The question was at which strain along [0001] under uniaxial stress the transverse strain of Si5Ge (P-3m1) reaches 0.21 %, to within 0.04 %. I've tried to answer it with PBEsol calculations in GPAW. Bear in mind that the only settings available for runs are -2, -1, +1 and +2 %.

At +2 %, the starting point, the result was -0.34 %.

Because a crystal that is stretched in one direction usually shrinks across it, a value that is too low tells you which side of the range to search. I therefore went to +1 % and got -0.18 %.

Fitting a straight line to the last two runs points to about -1.4 %. The run at -1 %, as close to that as the settings allow, gave 0.18 %.

That falls within the tolerance, so no further runs were needed.